The aim here is to find the share of Zr replaced by Hf at which ScZr3N (Cmcm) attains a Debye temperature of 375.59 K, to within 3.00 K. The answer comes from calculations with PET-OMat-S, run in UPET. Within this study, a crystal can be computed at 0, 33.3, 66.7, 83.3 and 100 % only.

A first calculation at 100 % yields 308.62 K. The search began at the very edge of the available settings, and that first result fell short. The next step was therefore 83.3 %, and it produced 317.34 K. That moved in the right direction, though not sufficiently. Continuing to 66.7 % yields 327.30 K. The step helped but fell short, so the setting is pushed on to 33.3 %, giving 346.86 K. Direction correct, distance too short: the next run goes on to 0 % and gives 373.76 K. The result falls within the tolerance, which concludes the search.